The aim is to find the biaxial strain in the (100) plane at which Hf3TiO8 (P2/m) has a density of 8.029 g/cm³, within 0.005 g/cm³. Each run is a MACE-MPA-0 calculation in MACE 0.3.16. No settings other than -0.5, 0, +0.5 and +1 % can be run.

The first run, at 0 %, gives 8.063 g/cm³.

Because stretching a crystal usually lowers its density, a value that is too high calls for a move toward +0.5 %. That run gives 8.032 g/cm³.

That meets the target of 8.029 g/cm³. Search complete.